Aim: find the biaxial strain in the (0001) plane at which the volume per atom of Ga4InSb3As2 (R3m) reaches 29.1 Å³, within 0.1 Å³. Calculations with PET-OMat-S in UPET 0.3.1 answer this. Calculations can be done at 0, +1, +2 and +3 % and at no other setting.

The first run, at 0 %, gives 28.7 Å³.

Result so far: too low. From physics, stretching a crystal usually gives it more volume. The search therefore continues with +2 %, which gives 29.6 Å³.

From the last two runs, a straight line puts the target at about +0.9 %. At +1 %, the closest setting, the run gives 29.1 Å³.

This lies within the tolerance. The search is complete after three runs.

The table lists all runs in the order in which they were made.

| strain (%) | volume per atom (Å³) |
|---|---|
| 0 | 28.7 |
| 2 | 29.6 |
| 1 | 29.1 |